## Searching among crystals of space group C2/m that contain nitrogen for a chosen density

Here we search among 13 crystals of space group C2/m that contain nitrogen for a crystal with a density of 6.265 g/cm³, give or take 0.200 g/cm³. Each candidate is calculated separately with PET-OMAD-S in UPET. The following table lists the candidates together with their mean atomic mass, which is already known.

```
candidate   mean atomic mass (u)
Sc2AlInN4                   36.0
Ti4NbN5                     35.4
TaNO                        70.3
ZrHf2CN2                    81.4
LuScN2                      62.0
ZrHf3Ti2N6                  67.2
ScAlInN3                    38.1
Zr2Ti3N5                    39.6
Sc3Ga2N5                    34.4
YSc4InN6                    39.0
Y2Sc5N7                     35.8
Ta2Nb2VN5                   66.9
Ta2Nb4N3                    86.2
```

A helpful pattern comes from earlier results for crystals of space group C2/m that contain nitrogen: when the mean atomic mass is higher, the density is mostly higher too. We use this to decide where to look.

We begin with Sc3Ga2N5, whose density comes out as 5.443 g/cm³.

The result is too low. Following our rule, we turn to YSc4InN6, which has a higher mean atomic mass of 39.0 u, and obtain 5.432 g/cm³.

With YSc4InN6, the value went the wrong way, so the mean atomic mass cannot be the only thing that counts. The search goes on. To bring the value up toward the target, we pick a crystal with a higher mean atomic mass, namely Zr2Ti3N5 with 39.6 u. It yields 6.370 g/cm³.

So this is the crystal we were looking for, with a result close enough to 6.265 g/cm³. The search took three runs.